Target: minimum direct gap of WMoS4 (P-6m2) equal to 1.58 eV, tolerance 0.01 eV. Variable: pressure. Method: PBE+D3(BJ). Program: VASP. Runs are available only at the following settings: 0, 1.5, 3 and 6 GPa.

The first run is made at 0 GPa and gives 1.55 eV.

The first run used a setting at one end of the available range and gave a value below the target. Only settings on one side remain. The next run uses 3 GPa and gives 1.61 eV.

From a linear estimate the target lies at about 1.5 GPa. At 1.5 GPa, the nearest available setting, the value is 1.58 eV.

This value lies within the tolerance around the target of 1.58 eV, so the search stops here.

Each run described above appears below, ordered by time of execution.

```
pressure (GPa)  minimum direct gap (eV)
0                                  1.55
3                                  1.61
1.5                                1.58
```